## Tuning the density of states near the Fermi level of TiAl (C2/m) through the thickness of a film with (001) faces

The aim of this part of the work was to locate the thickness of a film with (001) faces for which the density of states near the Fermi level of TiAl (C2/m) equals 0.88 states/eV per atom within a tolerance of 0.02 states/eV per atom. The calculations were carried out with LDA in CP2K. Structural relaxation had been carried out separately with PBEsol before the properties were computed. Since runs are possible only at 4.3, 8.6, 13 and 17.3 Å, the answer is restricted to these values.

Starting at 8.6 Å, we obtain 0.95 states/eV per atom.

As this exceeds the target and the direction of the dependence was not yet known, we made a second run at 17.3 Å and obtained 0.83 states/eV per atom.

The target therefore lies between the results at 8.6 Å and 17.3 Å, so the next calculation was made at 13 Å, between the two. It gives 0.88 states/eV per atom.

This value lies within the tolerance, so the search was complete after three runs.